At which biaxial strain in the (001) plane does the density of Co3Ir2 (Immm) come to 15.24 g/cm³, within 0.02 g/cm³? The question was answered with PBE calculations carried out in VASP. Runs are available at -2.25, -1.5, -0.75 and 0 % and at no other settings, which means the setting in question can only be one of these.

The search begins at 0 %, where the result is 14.92 g/cm³. It is known that stretching a crystal usually lowers its density. With the current value too low, this pointed the search toward −1.5 %, and the run there gave 15.19 g/cm³.

Since the step was in the right direction yet too small, the next setting, −2.25 %, lies further on. It gives 15.31 g/cm³. The settings −2.25 % and −1.5 % sit next to each other and their results enclose 15.24 g/cm³, but both fall outside the tolerance. Of the two, −1.5 % comes closest, at 15.19 g/cm³. A straight line drawn between the results meets the target at roughly −1.81 %.